For SiGe15 (Pm), the strain along [010] under uniaxial stress is sought at which the mean nearest-neighbour distance equals 2.432 Å within 0.002 Å. All runs use PBEsol in GPAW. Runs exist for -4.5, -3, -1.5 and 0 % only.

At 0 %, the starting point, the result is 2.446 Å. Given that stretching a crystal usually moves its atoms apart, and that the present result is too high, the search continues with −1.5 %. The value there is 2.438 Å. Drawing a straight line through the two latest results puts the target near −2.6 %. At −3 %, the nearest setting, the result is 2.427 Å. The search ends without a match. The target of 2.432 Å falls between the results for −3 % and −1.5 %, two neighbouring settings, and neither is within the tolerance. −3 % is closer, with 2.427 Å, and a straight line between the results meets the target at about −2.3 %.

In the table that follows, each run is given in the order it was carried out.

| strain (%) | mean nearest-neighbour distance (Å) |
|---|---|
| 0 | 2.446 |
| −1.5 | 2.438 |
| −3 | 2.427 |